### Searching crystals that contain scandium for one with a wanted density of states near the Fermi level

Here is how I searched the 12 crystals that contain scandium for one with a density of states near the Fermi level of 1.993 states/eV per atom, to within 0.050 states/eV per atom. Each density of states near the Fermi level was calculated separately with PBE in CP2K.

The table below lists the volume per atom of each candidate, taken from earlier calculations.

```
candidate  structure  volume per atom (Å³)
ScVMo2          P2/m                 16.23
Sc3InB         Pm-3m                 20.58
CsScCl3     P6_3/mmc                 30.63
ScAlGa2O6     P4/mmm                 11.85
ScZn3       P6_3/mmc                 16.66
ScAu2         I4/mmm                 18.59
YScMn2O6       P-3m1                 12.06
YScSb4          Amm2                 26.47
Ba6NaSc        P-6m2                 52.95
ScNbC2        P4/mmm                 11.63
Sc4HgPb        P-6m2                 23.28
KScCuO3         Imm2                 12.86
```

In earlier results for crystals that contain scandium, the ones with a larger volume per atom mostly have a higher density of states near the Fermi level too, so I picked candidates with that in mind.

For ScAlGa2O6, the first one I calculated, the result was 0.671 states/eV per atom. The value fell short, so I went on to CsScCl3, whose volume per atom of 30.63 Å³ is larger. It came out at 0.445 states/eV per atom. Contrary to the rule of thumb, CsScCl3 took the value further from the target, which shows that the volume per atom does not decide everything. The search went on nonetheless. To bring the value up, the next candidate needed a larger volume per atom, so I took Ba6NaSc (52.95 Å³), which gave 1.967 states/eV per atom. That matches 1.993 states/eV per atom, so this crystal is the one the search was after.